## Finding the pressure that gives Na4SrTe2F2 (P4/mmm) a chosen density

Goal of this search: a density of 3.15 g/cm³ for Na4SrTe2F2 (P4/mmm), with a tolerance of 0.04 g/cm³. The setting varied is pressure. Calculations use rev-vdW-DF2 in Quantum ESPRESSO. For this search, the available settings are 0, 1, 2 and 4 GPa. Values in between cannot be calculated.

At 0 GPa, the first run gives 2.75 g/cm³.

Here the result is too low. It is known that pressure raises the density. Following this, we try 1 GPa. It yields 3.13 g/cm³. It meets the tolerance. In total the search took two runs.